This search fixes the pressure for which Cu3Pt (Cu3Au type) reaches a density of 12.30 g/cm³, give or take 0.03 g/cm³. Calculations: revPBE, SIESTA 5.4.2. We can run the calculations only at 0, 2.5, 5 and 7.5 GPa.

The run at 0 GPa gives 12.09 g/cm³. The value so far is too low. Since pressure raises the density, the next run moves to 5 GPa, which gives 12.49 g/cm³.

The linear estimate from the last two runs points to 2.6 GPa. We run at 2.5 GPa, the closest setting we have, and get 12.28 g/cm³. That lies close enough to 12.30 g/cm³, and the search ends after three runs.